Using SIESTA with PBE, we change the pressure for TaVO5 (Pm) until its volume per atom lies within 0.040 Å³ of 12.042 Å³. Only 0, 1.5, 3, 4.5 and 6 GPa are available as settings for the runs.

The run at 6 GPa comes first and returns 11.835 Å³. So far the result is too low, and pressure lowers the volume per atom. The search therefore moves to 3 GPa and obtains 12.236 Å³. The linear estimate from the last two runs is about 4.5 GPa, so the next run is at 4.5 GPa, the closest available setting: 12.015 Å³. The result is close enough to 12.042 Å³, and the search ends here.